Looking for the biaxial strain in the (111) plane that gives Mg2AgAu (Heusler) the wanted volume per atom

At which biaxial strain in the (111) plane does the volume per atom of Mg2AgAu (Heusler) come to 18.19 Å³, give or take 0.08 Å³? We answer this with PET-OMAD-S runs in UPET. The available settings are limited to -3, -1.5, 0, +1.5 and +3 %, and the answer must be sought among these.

At 0 % the first run comes out at 17.36 Å³. With the value too low and knowing that stretching a crystal usually gives it more volume, we step over to +3 %. That run gives 18.17 Å³. Close enough to 18.19 Å³, so we're done.